Among 10 crystals that contain aluminium, I look for one with an elastic constant C44 of 44.06 GPa, within 3.00 GPa, calculating one candidate at a time with PET-OMat-S in UPET 0.3.1. We already have the formation energy for every candidate from earlier calculations. They are:

| candidate | structure | formation energy (eV/atom) |
|---|---|---|
| TiNbAl2Co4 | P4/mmm | -0.526 |
| Al4NiRhRu2 | R-3m | -0.804 |
| AlH3 | Fd-3m | -0.038 |
| Al6Pt3Ir | P3m1 | -0.953 |
| AlP | rock salt | -0.345 |
| Al2Ga2In3P7 | R3m | -0.369 |
| MnAl2RePb2 | P-4m2 | 0.211 |
| Al4GaN5 | R3m | -1.256 |
| AlCoNi2 | R-3m | -0.127 |
| Al2CoNi2Pt | P4mm | -0.437 |

Among crystals that contain aluminium, a higher formation energy mostly goes with a lower elastic constant C44, according to earlier results. That guides which candidate I try.

I start with Al2CoNi2Pt, which gives 124.55 GPa.

The value is too high. Next is MnAl2RePb2, with a higher formation energy of 0.211 eV/atom, and it gives 45.83 GPa.

This meets the target 44.06 GPa within the tolerance, and the search ends with this crystal.